At which strain along [1-100] under uniaxial stress does HfSe2 (CdI2 type) have a density of 7.418 g/cm³? We accept a deviation of 0.008 g/cm³. The calculations use PET-MAD-S 1.6+D3(BJ) in UPET. You can run the calculation at -1.6, -0.8, 0, +0.8 and +1.6 %, but at no other setting.

We start at -1.6 %. The result is 7.505 g/cm³. So far the result is too high. We use a known fact here: stretching a crystal usually lowers its density. This points to -0.8 %, which gives 7.463 g/cm³. A linear estimate from the last two runs gives about +0.06 %. The nearest setting available is 0 %. There we get 7.422 g/cm³. That meets the target of 7.418 g/cm³. No more runs are needed.